I am searching for the biaxial strain in the (0001) plane that brings the band gap of Si5SnC6 (P3m1) to 1.130 eV, within 0.030 eV. Each run is a PBE calculation in VASP 6.6.1. I can only run the calculations at -2.4, -1.2, 0, +1.2 and +2.4 %.

I started at −2.4 % and got 0.605 eV. My starting point was already at the end of the range, and the result there was too low. That leaves only one direction to go, so the next run was 0 %, which gave 0.926 eV.

Drawing a straight line through the last two points puts the target near +1.5 %. At +1.2 %, the nearest available, the result is 1.032 eV. The last two runs, joined by a straight line, point to about +2.3 %. The closest I can take is +2.4 %, which gives 1.119 eV. Close enough to 1.130 eV. Search done.